## Na3P (P6_3/mmc): mean nearest-neighbour distance as a function of thickness of a film with (0001) faces

This entry seeks the thickness of a film with (0001) faces at which Na3P (P6_3/mmc) has a mean nearest-neighbour distance of 2.882 Å. A deviation of 0.001 Å is accepted. The runs use PET-MAD-S 1.6 in UPET. Only the settings 4.4, 8.8, 13.2 and 17.5 Å are available for runs.

A first calculation at 17.5 Å yields 2.879 Å. The opening run used the extreme setting at one end. Its value lay below the target. The remaining candidates all lie on one side of it. Of these, 8.8 Å comes next. It yields 2.889 Å. The target falls between the runs at 8.8 Å and 17.5 Å. The next run is placed at 13.2 Å. The result is 2.882 Å. This lies within the tolerance, and the search ends.